At which strain along the line at right angles to a shortest lattice vector under uniaxial stress does C (single layer) reach a minimum optical phonon frequency of 771.4 cm⁻¹, within 0.9 cm⁻¹? I worked this out with GFN1-xTB calculations in tblite. The setup allows runs at -2, -1, 0, +1 and +2 %, but not at any other setting.

The run at 0 % came first, with 767.5 cm⁻¹. It came out too low. To find out which way to go, I ran +2 % as well and got 775.4 cm⁻¹. From a linear estimate through the last two runs, the target should be at about +1.0 %. At +1 %, the nearest available setting, the result was 771.6 cm⁻¹. With that, the target of 771.4 cm⁻¹ is met within the tolerance, and the search is done.

Below is a table of all the runs described above, in the order I made them.

| strain (%) | min. optical phonon at Γ (cm⁻¹) |
|---|---|
| 0 | 767.5 |
| 2 | 775.4 |
| 1 | 771.6 |